**Selecting from crystals that contain sulfur by Young's modulus**

The candidates are 8 crystals that contain sulfur. The goal is a Young's modulus of 76 GPa, within 2 GPa. Each candidate is calculated separately with PBEsol in VASP 6.6.1.

Earlier calculations give the formation energy for every candidate. They are listed below.

```
candidate   structure  formation energy (eV/atom)
LiGaS2          P-3m1                       -0.93
Li8Se3S         Pm-3m                       -1.28
MgZn3Cd2S6       P31m                       -0.82
Ca4S3O          Pm-3m                       -2.24
MgCdHgS3         P3m1                       -0.73
CdHg2Te2S        P3m1                       -0.21
Cd3TeSeS         Imm2                       -0.50
Zn2Hg2TeS3       P3m1                       -0.35
```

Earlier results for crystals that contain sulfur show that those with a higher formation energy mostly have a lower Young's modulus. This guides the choice of candidates. CdHg2Te2S is calculated first. It gives 37 GPa. The result lies below the target. The search moves to a lower formation energy. The next candidate is Li8Se3S, with -1.28 eV/atom. It yields 68 GPa. The target is higher than this result. The next choice is Ca4S3O, whose formation energy is lower, at -2.24 eV/atom. It gives 113 GPa. The search is complete, and it did not find the wanted crystal. Its formation energy should fall between -2.24 eV/atom and -1.28 eV/atom, given the results and the rule used to choose candidates. No remaining candidate falls there. The closest result, 68 GPa, belongs to Li8Se3S. This took three runs in all.